# Searching among crystals that contain yttrium for a target maximum zone-centre phonon frequency without LO shift

Which of 9 crystals that contain yttrium has a maximum zone-centre phonon frequency without LO shift of 209 cm⁻¹, to within 20 cm⁻¹? To answer this, the maximum zone-centre phonon frequency without LO shift is calculated with MACE-MPA-0 in MACE for one candidate at a time. Previous calculations supply the following values of the volume per atom for the candidates.

| candidate | structure | volume per atom (Å³) |
|---|---|---|
| YNbO4 | C2/m | 15.89 |
| YSc2AlN4 | P4mm | 12.02 |
| LaYAl2O6 | P-3m1 | 12.87 |
| Y2SeC | R-3m | 20.27 |
| YIr2 | cubic Laves | 18.18 |
| La5YO9 | R3 | 16.09 |
| KYHf2Se6 | Amm2 | 28.91 |
| YNbSN2 | P-6m2 | 15.23 |
| Y2ZrCdO6 | P2_1/c | 14.23 |

The choice is guided by a trend in earlier results for crystals that contain yttrium: those with a larger volume per atom mostly show a lower maximum zone-centre phonon frequency without LO shift.

For YNbO4, the first candidate, the calculation yields 819 cm⁻¹. This result is too high, so a crystal with a larger volume per atom is taken next: KYHf2Se6, with a volume per atom of 28.91 Å³. It gives 224 cm⁻¹. The search thus concludes with KYHf2Se6, whose value of 224 cm⁻¹ meets the target.